Which of 13 crystals of space group P-43m comes to a volume per atom of 14.84 Å³, within 0.50 Å³? Calculations with PET-OMat-S in UPET, made one candidate at a time, answer this.

Below, each candidate is listed with its mean atomic mass, which is already known.

```
candidate    mean atomic mass (u)
Ge7C                        65.05
Zn4SeS3                     54.58
MgBe3Te4                    70.22
Zr4Co4Sb3P                  83.07
SiGe4Sn3                    84.34
YGa3N4                      44.26
Mg3CdSe4                    62.65
Hg4SeS3                    122.19
Cd4SeS3                     78.10
Y3ZnTlAs4                   92.91
Sc3InN4                     38.21
Mg3Cu3P4                    38.74
Zr3HfPt4Ge4                126.92
```

For crystals of space group P-43m, earlier results indicate that the volume per atom is mostly larger where the mean atomic mass is higher. I chose the candidates accordingly. I began with MgBe3Te4, which gave 25.59 Å³. This is too high, so I turned to a crystal with a lower mean atomic mass: Sc3InN4, whose mean atomic mass is 38.21 u. It gave 15.00 Å³. This crystal is the one that was sought, and the search ended after two runs.